We seek the pressure at which ZnPb3S4 (R-3m) attains a density of 7.2 g/cm³, within 0.1 g/cm³, using PET-OMat-S calculations in UPET 0.3.1. Calculations are, however, available only at 0, 2, 4 and 6 GPa, so the answer must be drawn from these settings alone.

At 0 GPa, the calculation yields 7.0 g/cm³. It is known that pressure raises the density. As the result obtained so far is too low, the search moves accordingly to 2 GPa, where the value is 7.2 g/cm³. This falls within the tolerance, and the search concludes after two runs.